Finding the biaxial strain in the (111) plane that gives BeSe (zinc blende) a chosen band gap

The biaxial strain in the (111) plane is varied until the band gap of BeSe (zinc blende), calculated with PBEsol in VASP, lies within 0.020 eV of 2.343 eV. The choice is limited to -3, -2, -1 and 0 %, since runs are possible only there.

Starting at 0 %, the value is 2.459 eV. At the first setting, which lies at one end of those available, the value is too high. It follows that the next candidate is −1 %. This run gives 2.378 eV.

The step was in the right direction but too short. Going on to −2 % gives 2.284 eV. The neighbouring settings −2 % and −1 % bracket the target of 2.343 eV, but neither result lies within the tolerance. The closest is −1 %, with 2.378 eV. A straight line between the two results reaches the target at about −1.4 %.